### A crystal with a target formation energy among crystals that contain lanthanum

I looked for a crystal among 12 crystals that contain lanthanum with a formation energy of -1.239 eV/atom within 0.100 eV/atom, calculating one candidate at a time with r2SCAN in VASP 6.6.1.

Earlier calculations already give the mean nearest-neighbour distance of every candidate. They are listed below.

```
candidate	structure	mean nearest-neighbour distance (Å)
LaCd4	I4/mmm	2.936
La3LuO6	Cm	2.311
La2In8Co	P4/mmm	3.049
NaLaPb2O6	P4/mmm	2.274
LaYAl2O6	P-3m1	1.944
LaPtSi	I4_1md	2.693
La2ScAl3O9	P-3m1	2.009
LiLa2Rh2	P4/mbm	2.914
LaYAu2O4	P-6m2	2.100
Cs2LiLaBr6	Fm-3m	3.006
LaYRu6B4	P6/mmm	2.331
LaTaO4	Cmc2_1	2.024
```

Earlier results for crystals that contain lanthanum point to a rule that holds for most of them: a larger mean nearest-neighbour distance goes with a higher formation energy. The candidates were picked on that basis.

1. For La2ScAl3O9, the first candidate, the result is -3.513 eV/atom.
2. Since the value is too low, the next choice is LiLa2Rh2, whose mean nearest-neighbour distance is larger at 2.914 Å. The result is -0.559 eV/atom.
3. The linear estimate from the last two results is a mean nearest-neighbour distance of about 2.706 Å. The closest remaining candidate is LaPtSi, at 2.693 Å, giving -1.263 eV/atom.

This crystal is the one being sought, so the search ends after three runs.